Among 11 crystals that contain oxygen, the search looks for a longitudinal speed of sound of 8.70 km/s, allowing 0.20 km/s. Each candidate is calculated separately with SevenNet-l3i5+D3(BJ) in SevenNet.

The following table gives the mean atomic mass of each candidate, known before the search.

| candidate | structure | mean atomic mass (u) |
|---|---|---|
| Sc2GaInO6 | R3 | 37.0 |
| MgZnSi2O6 | Pmc2_1 | 24.2 |
| Si2GeSnO8 | Pm | 31.3 |
| Ba3HfTi2O9 | Amm2 | 55.3 |
| Cs2CdSeSO6 | R3m | 53.2 |
| Sr2SiCO6 | R32 | 31.1 |
| HfTiPb2O6 | Fm-3m | 73.7 |
| CaMg4O5 | Immm | 21.7 |
| HfSi2SnO8 | I-4m2 | 40.1 |
| NaBiO3 | R-3c | 56.0 |
| MgZn5O6 | R3 | 37.3 |

The choice of the next candidate follows a trend from earlier results for crystals that contain oxygen: where the mean atomic mass is higher, the longitudinal speed of sound is mostly lower.

First, Ba3HfTi2O9 is calculated. Result: 5.96 km/s.

The value is too low. The candidate Si2GeSnO8 has a lower mean atomic mass, 31.3 u, and its result is 8.82 km/s.

The search ends with this crystal.